### Finding a target minimum direct gap among crystals that contain carbon

I looked for a crystal with a minimum direct gap of 4.69 eV, within 0.20 eV, among 15 crystals that contain carbon, working through them one at a time with LDA in CP2K 2026.2.

Each candidate's formation energy was already available from earlier calculations, and the table below lists them.

| candidate | formation energy (eV/atom) |
|---|---|
| MgCdC2O6 (R-3) | -1.908 |
| Si4GeC5 (I-4) | -0.129 |
| CaCdC2O6 (R-3) | -2.031 |
| KCdHCO3 (P-6m2) | -1.382 |
| Si4PbC5 (I-4) | 0.120 |
| GeSiC2 (P-4m2) | 0.066 |
| Si2C3 (R3m) | 0.424 |
| ZrSiC2 (P3m1) | -0.017 |
| Si2CO6 (C222) | -2.309 |
| Si3CO8 (P3m1) | -2.367 |
| SiC (zinc blende) | -0.256 |
| Mg2C (antifluorite) | 0.612 |
| CdCN2 (I-42d) | -0.015 |
| CaCN2 (R-3m) | -1.122 |
| SiC3 (P-4m2) | 0.409 |

For crystals that contain carbon, earlier results show the formation energy and minimum direct gap mostly move in opposite directions: where the formation energy is higher, the minimum direct gap is mostly smaller. That guided the choice. For CdCN2, the first one I calculated, the result was 2.84 eV. Being too low, the result pointed to a crystal with a lower formation energy. That was CaCN2, at -1.122 eV/atom, with a result of 4.19 eV. From a straight line through the last two results I estimated a formation energy of about -1.532 eV/atom, and KCdHCO3, at -1.382 eV/atom, was the closest one still untried. Its result was 1.25 eV. The rule of thumb failed for KCdHCO3, whose result lay further from the target, so the formation energy alone does not settle it. The search continued from that point. Since the result was below the target, I moved to Si2CO6, with a lower formation energy of -2.309 eV/atom, and got 7.47 eV. On a straight line through the previous two points the target falls at a formation energy of about -1.895 eV/atom. Taking the nearest candidate left, MgCdC2O6 (-1.908 eV/atom), gave 4.63 eV. That makes this crystal the one being looked for, and the search stops here.